We want to find the share of In replaced by Al at which InP (zinc blende) has a lattice parameter a of 5.754 Å, give or take 0.020 Å. To get there, we run GFN1-xTB in tblite. We can only run it at 0, 50, 75 and 100 %, so those are the settings to pick from.

First try: 75 %, which gives 5.658 Å. We're under the target. To see which way things go, we try 100 %, and that gives 5.561 Å.

A linear estimate based on the last two runs says about 50 %. The nearest setting we have is 50 %, giving 5.749 Å. This is close enough to 5.754 Å, within the tolerance, so the search is done after three runs.

Putting all of those runs in one place, in order, gives the following table.

| share replaced (%) | a (Å) |
|---|---|
| 75 | 5.658 |
| 100 | 5.561 |
| 50 | 5.749 |